## Selection among crystals that contain nitrogen by density

Which of 10 crystals that contain nitrogen has a density of 7.4 g/cm³ within 0.2 g/cm³? Candidates are calculated one at a time with AM05 in SIESTA.

Known mean atomic mass for all candidates:

| candidate | mean atomic mass (u) |
|---|---|
| Y2In3N5 (R-3m) | 59 |
| ZrTi2Ta2N5 (Immm) | 62 |
| ZrHf4N5 (R-3m) | 88 |
| AlGa2N3 (Cm) | 35 |
| Ga3AlN4 (P3m1) | 37 |
| TiMoCN (P3m1) | 42 |
| Al2In3N5 (I-4m2) | 47 |
| Ti2NbN3 (Immm) | 38 |
| LuSc2AlN4 (I-4m2) | 43 |
| Al2PN (P3m1) | 25 |

The choice of candidate follows a trend seen in earlier results for crystals that contain nitrogen. There, a higher mean atomic mass mostly comes with a higher density. First run: ZrTi2Ta2N5, giving 9.9 g/cm³. Since the value exceeds the target, Al2In3N5 is chosen next for its lower mean atomic mass of 47 u. Result: 5.8 g/cm³. Joining the last two results by a straight line gives a mean atomic mass of roughly 53 u for the target. The closest candidate left is Y2In3N5, with 59 u. It gives 7.3 g/cm³. The target of 7.4 g/cm³ is met by this crystal, and the search stops here.